We seek the pressure at which Ge (P6_3/mmc) has a lattice parameter a of 3.95 Å, to within 0.01 Å. The lattice parameter a is calculated with PBEsol using VASP 6.6.1. Consider only 0, 1.5, 3 and 6 GPa, since runs at any other setting are not possible here.

A first calculation at 0 GPa gives 4.00 Å.

The value so far is too high. Since pressure usually shortens the lattice parameters, the next setting is 3 GPa. It gives 3.94 Å.

This lies within the tolerance, and the search ends.